For Si7C (P3m1), we look for the pressure that brings the volume per atom to 17.00 Å³, allowing a deviation of 0.04 Å³, and we do so by running MEAM calculations in LAMMPS. Here the choice is limited: a run can be performed at 0, 1.5, 3 and 6 GPa, and at no other setting.

Starting at 0 GPa, we obtain 17.47 Å³.

To correct a value that is too high, we use the fact that pressure lowers the volume per atom. It points to 3 GPa as the next setting, for which we find 17.01 Å³. The result therefore lies close enough to the target of 17.00 Å³, and we stop after two runs.